The aim is to find the biaxial strain in the (001) plane at which SiGe5 (Imm2) has a minimum direct gap of 0.264 eV (within 0.010 eV), using PBEsol calculations carried out with GPAW. Only the settings -0.5, 0, +0.5 and +1 % were accessible in the calculations.

A value of 0.460 eV is obtained in the first run, at 0 %.

Because the value is too high and one point alone gives no direction, the next run is placed at +1 %. It yields 0.261 eV.

With this value inside the tolerance, the search is complete.